The target is a band gap of 1.51 eV for SiGeSnN4 (Pm), within 0.03 eV. To find the biaxial strain in the (100) plane that gives it, runs with PBE in VASP were made. Calculations can only be run at 0, +1.5, +3 and +4.5 %.

The search begins at +4.5 %, which gives 0.97 eV. Because the opening run already used the outermost setting and came out too low, the search could move in one direction only. The next run used +3 %, with the result 1.20 eV. From a linear estimate through the last two runs, the target lies at about +1.0 %. The closest setting, +1.5 %, gives 1.41 eV. Since the last step did not go far enough, 0 % is tried next, giving 1.50 eV. This lies within the tolerance, and the search ends here.